Locating a chosen effective electron mass among crystals that contain carbon

The goal is a crystal with an effective electron mass of 0.4 mₑ, within 0.1 mₑ. The candidates are 8 crystals that contain carbon. We compute them one after another with TPSS in Quantum ESPRESSO. The crystal structures were relaxed beforehand with r2SCAN. The following table lists the band gap of every candidate from earlier calculations.

| candidate | structure | band gap (eV) |
|---|---|---|
| CaCN2 | R-3m | 4.0 |
| SrMgC2O6 | Pmc2_1 | 4.6 |
| Sr2CaMgC4O12 | Pm | 4.8 |
| CaAl2C2 | P-3m1 | 0.8 |
| MgCN2 | R-3m | 4.0 |
| ZrSiC2 | P6_3mc | 0.7 |
| BeAl2C2 | P-3m1 | 1.1 |
| SrCaC2O6 | Pmc2_1 | 5.2 |

The choice of candidates follows a trend in earlier results for crystals that contain carbon. There, a larger band gap mostly comes with a larger effective electron mass.

The search begins with Sr2CaMgC4O12. Its effective electron mass is 2.2 mₑ.

The result is too high. We therefore pick a crystal with a smaller band gap: BeAl2C2, at 1.1 eV. It gives 0.4 mₑ.

With this result inside the tolerance, the search identifies this crystal and stops.